# The maximum instantaneous d-shell moment of crystals that contain carbon: selecting a candidate with a desired value

To find a crystal with a maximum instantaneous d-shell moment of 1.522 μB, within 0.020 μB, among 11 crystals that contain carbon, the candidates are calculated successively with PBEsol+DMFT in w2dynamics. The crystal structures had been relaxed beforehand with r2SCAN. The DMFT results are for the paramagnetic state at 600 K.

For each candidate, the maximum lasting d-shell moment has been determined in earlier calculations. These values are collected below.

| candidate | structure | max. lasting moment of a d shell (μB) |
|---|---|---|
| Ta2Nb2CN3 | P3m1 | 0.122 |
| HfTaVC3 | Imm2 | 0.253 |
| TiNbWC3 | P3m1 | 0.056 |
| HfTaNb2C2 | P3m1 | 0.068 |
| TiVC | P4/nmm | 0.415 |
| V2GeC | P6_3/mmc | 0.142 |
| TiTa3C4 | Pmmm | 0.026 |
| TaV3C4 | Pm-3m | 0.135 |
| Pd3C | R-3c | 0.015 |
| Nb2V2CN3 | P3m1 | 0.228 |
| Fe4C3O | R-3m | 1.315 |

The choice is guided by a trend in earlier results for crystals that contain carbon: those with a larger maximum lasting d-shell moment mostly show a larger maximum instantaneous d-shell moment.

The first calculation, for V2GeC, gives a maximum instantaneous d-shell moment of 1.789 μB. Since the value exceeds the target, the next candidate should have a smaller maximum lasting d-shell moment. The choice falls on Pd3C (0.015 μB), which gives 0.827 μB. On a linear estimate, the target should be met at a maximum lasting d-shell moment near 0.107 μB. Ta2Nb2CN3, with a maximum lasting d-shell moment of 0.122 μB, is the nearest of the remaining crystals and gives 1.643 μB. To lower the result, the search moves to a smaller maximum lasting d-shell moment, selecting TiTa3C4 (0.026 μB). The value obtained is 1.512 μB. Accordingly, this is the crystal that was looked for, and no further candidates need be examined.